We search 11 crystals that contain iron for a volume per atom of 16.90 Å³, within 0.50 Å³. Each candidate is calculated in turn with PBE in VASP. For all candidates, the mean atomic mass is known in advance. It is given below.

\begin{tabular}{lr}
\hline
candidate & mean atomic mass (u) \\
\hline
FeNi3 (Pmmn) & 58 \\
Fe3O2F4 (Pmn2\_1) & 31 \\
ScFeTe3 (cubic perovskite) & 97 \\
Fe2Hg3Sn2 (Pnma) & 136 \\
LaFe2SbO6 (R3) & 47 \\
FeF2 (rutile) & 31 \\
Li4FeCo3O8 (R-3m) & 24 \\
Fe6SiGe (P4/mmm) & 54 \\
Fe4As (P-43m) & 60 \\
Dy11In5Tl4Fe4 (Cmmm) & 142 \\
TmAlFe2 (Pnma) & 77 \\
\hline
\end{tabular}

In earlier results for crystals that contain iron, the mean atomic mass and the volume per atom mostly rise together. A higher mean atomic mass thus points to a larger volume per atom. This guides the choice.

First comes Fe6SiGe. Its result is 11.70 Å³.

The result is too low. We turn to a higher mean atomic mass and choose ScFeTe3 (97 u). It yields 26.83 Å³.

By a straight line through the last two results, the target needs a mean atomic mass of about 69 u. We pick TmAlFe2, whose mean atomic mass of 77 u is closest. It gives 16.64 Å³.

The crystal matches the target within the tolerance. The search ends.